The question is which of 11 films that contain palladium has a surface energy of 1.502 J/m², within 0.040 J/m². The surface energy is calculated with PBE in the unnamed plane-wave code, one candidate at a time.

For reference, the table gives the mean nearest-neighbour distance of all candidates. The numbers are from earlier calculations.

| candidate | crystal structure | film | mean nearest-neighbour distance (Å) |
|---|---|---|---|
| NiPd5(10-10) | P-3m1 | 4.8 Å | 2.5767 |
| Ti3Pd5(110) | P4/mmm | 7.0 Å | 2.6112 |
| AuPdSn8(100) | C222 | 9.9 Å | 2.7713 |
| PdPtGe2(100) | Pmn2_1 | 5.5 Å | 2.4887 |
| AuPdSn2(11-20) | P-3m1 | 6.3 Å | 2.7287 |
| Pd2SiGe(001) | P2_1 | 16.1 Å | 2.4544 |
| PdBi2(010) | C2/m | 6.5 Å | 2.8253 |
| HfPdBi(110) | I4mm | 7.2 Å | 2.8093 |
| BaPd2BiSb(010) | Pmm2 | 12.2 Å | 2.8573 |
| GdPd2P2(100) | I4/mmm | 6.2 Å | 2.4683 |
| Ti3CoPd2Ge3(010) | Amm2 | 22.9 Å | 2.5038 |

Candidates are chosen with one trend in mind. In earlier results for films that contain palladium, those with a larger mean nearest-neighbour distance mostly show a lower surface energy.

For HfPdBi(110), the first candidate, the surface energy is 0.984 J/m².

The value is too low. The next crystal, Ti3Pd5(110), has a smaller mean nearest-neighbour distance of 2.6112 Å. The result is 1.480 J/m².

This crystal is the one that was searched for.